For Ni7PtSiGe7 (Cm), the mean nearest-neighbour distance is to be brought to 2.3344 Å within 0.0006 Å by choosing the biaxial strain in the (001) plane. Runs use PBEsol in the unnamed code. The available settings are -1.6, -0.8, 0, +0.8 and +1.6 %, and no others.

At 0 %, the first calculation gives 2.3319 Å.

The value so far is too low. Since stretching a crystal usually moves its atoms apart, the next setting is +0.8 %, on the side this points to. It gives 2.3348 Å.

This lies close enough to the target of 2.3344 Å, and the search stops after two runs.